# NiAg11Sn3Sb (Pm): density against biaxial strain in the (100) plane

Target: a density of 10.11 g/cm³ for NiAg11Sn3Sb (Pm), within 0.01 g/cm³. The biaxial strain in the (100) plane is varied in PBEsol runs with VASP. We can run at -3, -2, -1 and 0 % only.

The search starts at 0 %, which gives 10.06 g/cm³.

Stretching a crystal usually lowers its density. With the current value too low, the next setting is −1 %, which yields 10.11 g/cm³. This meets the target of 10.11 g/cm³ within tolerance, and no further runs are needed.